The target is a strain normal to the plane of −2.669 % for GaN (zinc blende), with a tolerance of 0.300 %, and the setting to be varied is the biaxial strain in the (001) plane. The calculations are done with PBE+D3(BJ)-ATM in the unnamed plane-wave code. The calculations are possible at the settings -2.4, -1.2, +1.2 and +2.4 % and at no others.

Starting at −1.2 %, the calculation returns 1.263 %.
So far the value is too high. Since a crystal that is stretched in a plane usually gets thinner across it, the next setting should lie on the side that corrects this, and +1.2 % was chosen. It gave −1.305 %.
By a linear estimate from the two most recent runs, the target lies at about +2.5 %. The calculation at the nearest available setting, +2.4 %, gives −2.651 %.
With this result the target of −2.669 % is met within the tolerance, and the search ends.